**A computational search of films with (11-20) faces that contain bismuth for a specified surface energy**

Using PBEsol in the unnamed code, we calculate the surface energy of 13 films with (11-20) faces that contain bismuth in sequence until one reaches 0.78 J/m² within 0.02 J/m².

Earlier calculations give the mean nearest-neighbour distance of each candidate:

```
candidate          crystal structure    film  mean nearest-neighbour distance (Å)
Sc2BiP(11-20)               P6_3/mmc   3.8 Å                                2.619
InBiSbAs(11-20)                  R3m   8.2 Å                                2.770
AgSnBi(11-20)                   R-3m   4.5 Å                                2.790
AgPtBi2(11-20)                 P-3m1   8.9 Å                                2.760
AlBiO3(11-20)                    R-3   7.6 Å                                1.917
SrBiSbO6(11-20)                 P312   8.2 Å                                2.031
GaInBiAs(11-20)                  R3m  13.2 Å                                2.562
TlBiTe2(11-20)                  R-3m   6.7 Å                                3.127
NaBiO3(11-20)                    R-3   5.6 Å                                2.088
Ba2Ag2BiP(11-20)               P-6m2   7.1 Å                                2.820
BaAgBi(11-20)               P6_3/mmc   7.4 Å                                3.004
SrBi2O6(11-20)                 P-31m   8.4 Å                                2.107
Li4Ag2PbBi(11-20)                R3m  11.8 Å                                2.757
```

For films with (11-20) faces that contain bismuth, a lower surface energy has mostly been found together with a larger mean nearest-neighbour distance, and the selection relies on this. We start with BaAgBi(11-20), which gives 0.71 J/m². Since the value lies below the target, we choose Ba2Ag2BiP(11-20), a crystal with a smaller mean nearest-neighbour distance (2.820 Å). It returns 0.72 J/m². This is too low, so a crystal with a smaller mean nearest-neighbour distance follows: AgPtBi2(11-20), with 2.760 Å. It gives 0.77 J/m². This is the crystal sought, and the search ends after three runs.